**Bismuth-doped crystals screened for a target substitution energy**

Task: among 8 bismuth-doped crystals, find one with a substitution energy of 1.2 eV ± 0.2 eV. Candidates are calculated one by one with PBEsol in the unnamed code.

Earlier calculations give the distance to the site's neighbours of all candidates. They are collected in the following table.

| candidate | crystal structure | defect | mean distance to neighbours (Å) |
|---|---|---|---|
| VCo2Sn | Heusler | Bi-doped, cell of 32 atoms | 2.6167 |
| TiW2CN2 | P-6m2 | Bi-doped, cell of 24 atoms | 2.3564 |
| ZrTiP2Cl2 | – | Bi-doped, sheet, cell of 36 atoms | 2.9336 |
| Si5Ge4C | R3m | Bi-doped, cell of 30 atoms | 2.6614 |
| SiO2 | P3_221 | Bi-doped, cell of 27 atoms | 2.0984 |
| CdGeAs2 | I-42d | Bi-doped, cell of 40 atoms | 2.7507 |
| CuAgHgSiSe4 | I-4 | Bi-doped, cell of 32 atoms | 2.8512 |
| HfTi2VO8 | Cmm2 | Bi-doped, cell of 24 atoms | 2.2862 |

Earlier results for bismuth-doped crystals show that those with a larger distance to the site's neighbours mostly have a lower substitution energy. This trend, which holds for bismuth-doped crystals, was used to guide the choice.

First run, Bi-doped CuAgHgSiSe4: substitution energy 0.7 eV. Below target, hence a candidate with a smaller distance to the site's neighbours: Bi-doped CdGeAs2 (distance to the site's neighbours 2.7507 Å) gives 1.1 eV. This crystal is the one sought, and the search ends here.